At which biaxial strain in the (001) plane does the minimum direct gap of AlAgTe2 (I-42d) reach 1.777 eV, within 0.004 eV? We answer this with HSE06@PBE calculations in GPAW 26.7.0. The crystal structures come from a prior relaxation with PBE. The available runs cover 0, +0.75, +1.5 and +2.25 % and no other settings.

Starting at 0 %, the calculation gives 1.857 eV.

The first run uses a setting at the end of the available range and gives a value that is too high. Only settings on one side remain, so the next run uses +0.75 %, which gives 1.829 eV.

A straight line through the two latest results meets the target near +2.14 %, so the next run uses +2.25 % and returns 1.776 eV.

The target of 1.777 eV is met within the tolerance, so no further run is needed.